A search for a target band gap of K6ZnSe4 (P6_3mc) by adjusting the biaxial strain in the (0001) plane

For K6ZnSe4 (P6_3mc), the biaxial strain in the (0001) plane is varied until the band gap reaches 1.78 eV within 0.01 eV, with each run calculated by PBE in VASP. The choice is limited to -1.5, -0.75, 0, +0.75 and +1.5 %, because runs were possible only at these settings.

A first run at 0 % results in 1.69 eV. Too low so far, and with only one run the direction is not known. A second run at -0.75 % gives 1.74 eV.

A linear estimate based on the last two runs points to about -1.35 %. We therefore run at -1.5 %, the closest available setting, and obtain 1.78 eV. This result, 1.78 eV at -1.5 %, lies close enough to 1.78 eV, and the search stops here.